Using PBEsol in Quantum ESPRESSO, we calculated the effective electron mass for one candidate at a time in order to find which of 12 crystals of space group I-4m2 reaches 0.12 mₑ within 0.02 mₑ. For reference, the previously calculated band gap of each candidate is given in the table.

| candidate | band gap (eV) |
|---|---|
| Cd3SeS2 | 0.7 |
| Zn3Se2S | 1.4 |
| Mg3Be2Se4S | 2.6 |
| Cd7Se2S5 | 0.7 |
| Sc2AlN3 | 2.0 |
| AlGa2Sb2P | 0.5 |
| Mg3Hg2Te5 | 0.7 |
| Y2AsPO8 | 4.2 |
| Zn5SeS4 | 1.8 |
| Ga3SbP2 | 0.5 |
| Al4GaSb2As3 | 0.7 |
| MgZn2S3 | 2.4 |

In previous work on crystals of space group I-4m2, crystals with a larger band gap were found for the most part to have a larger effective electron mass. This observation informed the order in which candidates were examined.

Sc2AlN3 was calculated first, with an effective electron mass of 0.64 mₑ.

To lower the value, a candidate with a smaller band gap was selected. Ga3SbP2, with 0.5 eV, gave 0.08 mₑ.

With the result below the target, the search moved to Cd3SeS2, whose band gap is larger at 0.7 eV, and obtained 0.08 mₑ.

Since the value was too low, Zn3Se2S was calculated next, its band gap of 1.4 eV being larger. The result was 0.11 mₑ.

As the value lies within the tolerance, this is the crystal sought, found after four runs.